**Dependence of the volume per atom of Ti4Co5Ni (P4/mmm) on biaxial strain in the (110) plane**

A series of PBEsol calculations with the unnamed plane-wave code was used to identify the biaxial strain in the (110) plane at which the volume per atom of Ti4Co5Ni (P4/mmm) comes to 12.192 Å³, within 0.010 Å³. Calculations are available only at the following settings: -1, -0.5, 0, +0.5 and +1 %.

At +1 %, the calculation gives 12.259 Å³. Because stretching a crystal usually gives it more volume, a value that is too high indicates on which side the target lies. The next run was therefore made at 0 % and yielded 12.116 Å³. A linear estimate from the last two results places the target near +0.53 %. At the closest available setting, +0.5 %, we obtain 12.187 Å³. This lies within the tolerance of the target value, and the search therefore stops here.